For SnPb2S3 (Immm), the biaxial strain in the (001) plane giving a volume per atom of 26.5 Å³ within 0.1 Å³ is located with PET-MAD-S 1.6 calculations in UPET. Runs are restricted to 0, +1.5, +3 and +4.5 %, and no other settings can be used.

The calculation at +4.5 % yields 27.5 Å³. It is known that stretching a crystal usually gives it more volume. With the current value too high, +3 % was therefore chosen next, and 27.0 Å³ was obtained. Linear estimation from the last two runs gives about +1.5 %. The run is made at +1.5 %, the closest available, with the result 26.6 Å³. This result lies within the tolerance of the target value, so no further runs were made.